## Determination of the pressure at which Si2GeSnO8 (Cmmm) attains a specified lattice parameter b

The pressure at which the lattice parameter b of Si2GeSnO8 (Cmmm) reaches 6.315 Å, within 0.009 Å, is sought. It is determined by calculations with MACE-MPA-0 in MACE 0.3.16. Runs are limited to the following settings: 0, 5, 10, 15 and 20 GPa.

Starting at 0 GPa, the calculation yields 6.376 Å.

Because pressure usually shortens the lattice parameters, a value that is too high indicates on which side the search should continue. Accordingly, 10 GPa is tried next, and 6.273 Å is obtained.

From a straight line through the two latest points, the target is expected at about 5.9 GPa. A run at 5 GPa, the nearest possible setting, gives 6.321 Å.

The result agrees with the target, 6.315 Å, to within the tolerance. The search is therefore stopped.